## Y2ScIn3N6 (C2) and the strain along [001] under uniaxial stress needed for a target minimum direct gap

This search asks which strain along [001] under uniaxial stress gives Y2ScIn3N6 (C2) a minimum direct gap of 1.15 eV, to within 0.01 eV. Each step is a PBEsol calculation in CP2K 2026.2. We take the structures as relaxed with r2SCAN and do not relax them again. Each candidate setting must come from this list: 0, +0.8, +1.6 and +2.4 %.

The search opens at 0 % with a result of 1.25 eV. No setting lies past the first one, and that first run gives a value that is too high. The search therefore turns to the remaining side and tries +0.8 %, which produces 1.22 eV. Drawing a straight line through the two latest points puts the target near +2.67 %. At +2.4 %, the nearest setting we can use, the value is 1.15 eV. That meets the target of 1.15 eV within the tolerance, so no further runs are needed.